Crystals of space group Cm: screening by longitudinal speed of sound

Which of these 14 crystals of space group Cm reaches a longitudinal speed of sound of 8.5 km/s within 0.1 km/s? Running them in turn with rigid-ion Morse in LAMMPS.

Mean atomic mass for all candidates, known beforehand:

```
candidate	mean atomic mass (u)
MgCo5O6	34.58
ScAlO3	23.99
Ba2Sr2CaO5	57.00
MnZn5O6	39.82
ZnCoO2	39.08
MgZnSiO4	25.97
MgZnSi2O6	24.18
Sc2SiGeO7	27.51
Mg2TiSn3O10	38.29
Mg2SiGeO6	24.53
MgZnSi2GeO8	26.65
Mg2Zr3TiO10	33.13
Mg2Ti3SnO10	29.43
ZrSi2SnO8	32.84
```

Among crystals of space group Cm, earlier results link a higher mean atomic mass to a lower longitudinal speed of sound in most cases. The choice follows this. First calculation, MgZnSi2GeO8: 7.7 km/s. This is below the target, so a crystal with a lower mean atomic mass is next: ScAlO3, with 23.99 u. It gives 8.5 km/s. So this crystal meets the target of 8.5 km/s. Search finished after two runs.